Which of 14 crystals of space group Immm has a transverse speed of sound of 4.47 km/s, within 0.10 km/s? To answer this, the transverse speed of sound was calculated one candidate at a time using MACE-MPA-0 in MACE. The mean atomic mass of every candidate is already known and is listed in the table below.

| candidate | mean atomic mass (u) |
|---|---|
| YScB4 | 29.52 |
| Ta2NbC3 | 81.81 |
| CoNi5Pt2 | 92.82 |
| Mn3Ga4 | 63.39 |
| Sc3In2N5 | 43.45 |
| ZrTi4N5 | 35.27 |
| TiSi2GeO8 | 25.39 |
| ZrHf4N5 | 87.52 |
| Y3SbP2 | 75.07 |
| Zr2VN3 | 45.90 |
| Ta2CrC3 | 74.99 |
| Ca4CdO5 | 35.27 |
| Co3Cu2 | 60.78 |
| Nb2VCN2 | 46.13 |

Among crystals of space group Immm, previous results suggest that when the mean atomic mass is higher, the transverse speed of sound is mostly lower, so this relation was used to select candidates. Starting with Y3SbP2, the transverse speed of sound comes out as 3.19 km/s. Because the last result is too low, Nb2VCN2 was taken next, as its mean atomic mass of 46.13 u is lower, and the calculation gives 3.95 km/s. A straight line through the last two results puts the target at a mean atomic mass of about 26.33 u. Of the remaining candidates, TiSi2GeO8 comes closest with 25.39 u, and it gives 5.88 km/s. A linear estimate from the last two results places the target near a mean atomic mass of 40.54 u. Among the candidates left, Sc3In2N5 is closest at 43.45 u, and its result is 4.46 km/s. That is within the tolerance, which identifies this crystal as the one being searched for.